In this example, the question is which of 9 crystals that contain aluminium has a formation energy of -2.5163 eV/atom, within 0.1000 eV/atom. We calculate the formation energy for one candidate at a time, using PBEsol in VASP 6.6.1.

Since the mean nearest-neighbour distance of each candidate was calculated earlier, we can list it right away:

| candidate | structure | mean nearest-neighbour distance (Å) |
|---|---|---|
| ScAlIn2O6 | Cm | 1.98 |
| Na5AlSe2S2 | P2_1 | 2.54 |
| VAl4HgSe8 | F-43m | 2.53 |
| AlB2SbAsP | Cm | 2.14 |
| AlNiW4 | R-3m | 2.55 |
| Zn3Al6In | P1 | 2.76 |
| AlWO4 | C2/m | 1.90 |
| Al2AsN | P-4m2 | 2.08 |
| AlMo4S8 | F-43m | 2.31 |

Among crystals that contain aluminium, those with a larger mean nearest-neighbour distance have mostly shown a higher formation energy in earlier results. That rule guides the choice here.

1. We begin with ScAlIn2O6. Its calculated formation energy is -2.3923 eV/atom.
2. Because the result is too high, we choose AlWO4, whose mean nearest-neighbour distance of 1.90 Å is smaller. Its result is -2.5842 eV/atom.

This crystal matches the target, which ends the search after two runs.